**Search for the pressure that gives BaF2 (fluorite) a target volume per atom**

The search concerns BaF2 (fluorite): which pressure gives a volume per atom of 18.1 Å³, within 0.1 Å³? It is carried out with PET-OMAD-S in UPET. The available settings are limited to 0, 2.5, 5, 7.5 and 10 GPa.

The first run is made at 2.5 GPa. Result: 18.7 Å³.

The value so far is too high. Since pressure lowers the volume per atom, 7.5 GPa was run next. It gave 17.6 Å³.

A linear estimate from the last two runs puts the target near 5.2 GPa. The closest setting available is 5 GPa, which gives 18.1 Å³.

With this, the target of 18.1 Å³ is matched within the tolerance. The search ends here.